We have 10 crystals of space group Pnma that contain indium. We want one with a formation energy of −0.4881 eV/atom, give or take 0.0700 eV/atom. Each candidate is calculated separately with r2SCAN in VASP. Earlier calculations give the mean nearest-neighbour distance of each candidate. The table below lists these values.

```
candidate  mean nearest-neighbour distance (Å)
MgInBr3                                 2.7467
GaInO3                                  2.0176
InPO4                                   1.6212
InCdBr3                                 2.8375
InBiO3                                  2.1865
InPd2                                   2.7357
In2O3                                   2.1390
LaInO3                                  2.2114
CaInBr3                                 2.9211
Ca2In                                   3.2835
```

For crystals of space group Pnma that contain indium, a larger mean nearest-neighbour distance mostly goes with a higher formation energy. Earlier results show this. It helps us pick the next candidate.

The first candidate is InPd2. Its formation energy comes out as −0.5589 eV/atom. The result is below what we want. We turn to InCdBr3, which has a larger mean nearest-neighbour distance of 2.8375 Å. Its calculation gives −1.0499 eV/atom. Here the rule of thumb fails. InCdBr3 moved us away from the target. The mean nearest-neighbour distance does not explain everything. We continue. Since the last value falls short of the target, a candidate with a larger mean nearest-neighbour distance is chosen. Ca2In (3.2835 Å) gives −0.4656 eV/atom. This crystal fits. The search is over.